At which pressure does NiCuTeSe (R3m) have a Fermi velocity of 5.529 ×10⁵ m/s, within 0.030 ×10⁵ m/s? This is determined with PBEsol calculations in SIESTA. Only the following settings are available for runs: 0, 4, 8 and 12 GPa.

Run 1 is at 4 GPa: 5.303 ×10⁵ m/s.

The first value was too low. A run at 0 GPa, made to find the direction, gives 5.146 ×10⁵ m/s.

A straight line through the last two runs reaches the target near 9.8 GPa. The nearest available setting, 8 GPa, gives 5.450 ×10⁵ m/s.

The last step went the right way but not far enough. The next run, at 12 GPa, gives 5.575 ×10⁵ m/s.

Look at 8 GPa and 12 GPa. No other setting lies between them. The target of 5.529 ×10⁵ m/s falls between their results. But both results miss the tolerance. So the search ends with 12 GPa as the closest, at 5.575 ×10⁵ m/s. Drawing a straight line between the two results gives about 10.5 GPa.